Matching a target ionisation energy within a set of films with (010) faces

Using VASP with LDA, we go through 13 films with (010) faces, one at a time, to find an ionisation energy of 5.81 eV within 0.10 eV. Here is the band gap of each candidate, as found in earlier calculations.

```
candidate        crystal structure    film  band gap (eV)
TiZnMoO6(010)                   Cm   5.5 Å           2.13
Ga3AlN4(010)                    Cm   4.7 Å           1.48
CeRhAs(010)                   Pnma   4.3 Å           0.20
Ge2SiN4(010)                P2_1/m   4.5 Å           0.54
Al4InSbAs4(010)               Imm2   4.1 Å           1.38
Ge2Sb2Se5(010)                  Cm   5.6 Å           0.85
YTaO4(010)                    P2/c  10.7 Å           4.16
LuScAlN3(010)                 Imm2   6.8 Å           0.48
LaYSc2O6(010)                   Cm   6.8 Å           2.68
ScInCu2O4(010)                C2/m   8.1 Å           0.85
Ta2O5(010)                    Cmmm  19.3 Å           0.86
Ga2S3(010)                      Cc  12.6 Å           1.88
SiO2(010)                       Cc  12.8 Å           1.72
```

For films with (010) faces, earlier results suggest a simple guide: a larger band gap usually comes with a higher ionisation energy.

The search begins with Al4InSbAs4(010), which gives 5.35 eV. With the result below the target, the next choice is SiO2(010), which has a larger band gap of 1.72 eV. Its result is 6.62 eV. From a straight line through the last two points, the target should sit at a band gap of about 1.50 eV. Ga3AlN4(010), at 1.48 eV, is the closest one left and gives 5.76 eV. That lies close enough to 5.81 eV, so this is the crystal the search was meant to find.